This record follows a search through 12 crystals of four elements for a volume per atom of 14.27 Å³, within 0.40 Å³. Each candidate is calculated in turn with MACE-MPA-0, using MACE. The following table lists the known mean atomic mass of each candidate.

<table>
<tr><th>candidate</th><th>structure</th><th>mean atomic mass (u)</th></tr>
<tr><td>Eu2Al5GaPt2</td><td>Amm2</td><td>89.9</td></tr>
<tr><td>Sr2ZrHfO6</td><td>C2/m</td><td>54.1</td></tr>
<tr><td>YSc2AlN4</td><td>P4/mmm</td><td>32.7</td></tr>
<tr><td>Sr2CrFeSe6</td><td>Fm-3m</td><td>75.7</td></tr>
<tr><td>Li4InAg2Bi</td><td>R3m</td><td>70.9</td></tr>
<tr><td>Sr3ZrHf2O9</td><td>Cmmm</td><td>57.0</td></tr>
<tr><td>Li3NbFe3O8</td><td>R-3m</td><td>27.3</td></tr>
<tr><td>Al2Ni2CuIr</td><td>P-4m2</td><td>71.2</td></tr>
<tr><td>HfZnSi2O7</td><td>C2</td><td>37.5</td></tr>
<tr><td>PdPtSiGe</td><td>Pmc2_1</td><td>100.6</td></tr>
<tr><td>Al2GaB3N6</td><td>P31m</td><td>20.0</td></tr>
<tr><td>Y4TeSeO4</td><td>Cmmm</td><td>62.6</td></tr>
</table>

Among crystals of four elements, a higher mean atomic mass has mostly gone with a larger volume per atom in earlier results. We use this to pick the next candidate. The search begins with Li3NbFe3O8, and the result is 10.83 Å³. The value lies below the target. The next candidate, Sr2ZrHfO6, has a higher mean atomic mass of 54.1 u and yields 14.18 Å³. That matches the target of 14.27 Å³, so this crystal is the one sought.